At which pressure does the density of NbMoO5 (Amm2) reach 4.83 g/cm³, within 0.01 g/cm³? PBE calculations in the unnamed plane-wave code answer this. Calculations are limited to the settings 0, 2, 4, 6 and 8 GPa.

Starting point: 0 GPa, giving 4.64 g/cm³.
The current result is too low. Because pressure raises the density, the step goes to 2 GPa. It gives 4.69 g/cm³.
From a straight line through the last two points, the target lies at about 7.6 GPa. At 8 GPa, the nearest available setting, the run gives 4.83 g/cm³.
The result is close enough to 4.83 g/cm³, and the search ends here.